Sought: the biaxial strain in the (100) plane that gives Ag2GeS3 (Cmc2_1) a minimum direct gap of 1.839 eV, within 0.008 eV. All runs were made with HSE06 in VASP. No settings other than 0, +0.8, +1.6 and +2.4 % were considered in the calculations.

The search is started at 0 %, where 1.939 eV is obtained. A value that was too high was obtained in the first run, which used one of the two extreme settings. The remaining candidates all lay on one side, and +0.8 % was taken next. The result was 1.898 eV. The last two runs, joined by a straight line, place the target at about +1.95 %. At +1.6 %, the nearest setting available, 1.856 eV is obtained. The last step went the right way but not far enough, so +2.4 %, further on, is taken next. It gives 1.816 eV. No setting met the tolerance. The target 1.839 eV lies between the results for the neighbouring settings +1.6 % and +2.4 %, but neither result falls within the tolerance. The closest result, 1.856 eV, was obtained with +1.6 %. A linear interpolation between the two results reaches the target at about +1.94 %.